Screening crystals that contain cadmium for a target volume per atom

Calculations with PBEsol in VASP, done for one candidate at a time, are used to find which of 8 crystals that contain cadmium has a volume per atom of 19.407 Å³, within 0.400 Å³. Known values of mean atomic mass for all candidates:

```
candidate   structure  mean atomic mass (u)
Cd4SeS3          Pmm2                 78.10
Cd6Te3Se2S       P3m1                103.94
Cd2HgSeS2        P3m1                 94.75
In2CdSe3S          P1                 87.29
Cd4CuRh          I422                102.68
SrCd2Si2        P-3m1                 73.72
CrCdSi             C2                 64.16
Cd2GeSnP4        Aem2                 67.51
```

Earlier results for crystals that contain cadmium show that those with a higher mean atomic mass mostly also have a larger volume per atom. This guides the choice of candidates.

1. A first calculation, for CrCdSi, yields a volume per atom of 16.444 Å³.
2. The next candidate, SrCd2Si2, has a higher mean atomic mass (73.72 u), as the last result was too low. It gives 24.412 Å³.
3. A straight line through the last two results puts the target at a mean atomic mass of about 67.72 u. Of the candidates left, Cd2GeSnP4 comes nearest (67.51 u), and it gives 23.694 Å³.

Search outcome: the results so far and the rule guiding the search indicate that the wanted crystal should have a mean atomic mass between 64.16 u and 67.51 u. None of the untried candidates falls in that range. The closest value found was that of CrCdSi, at 16.444 Å³, after three runs.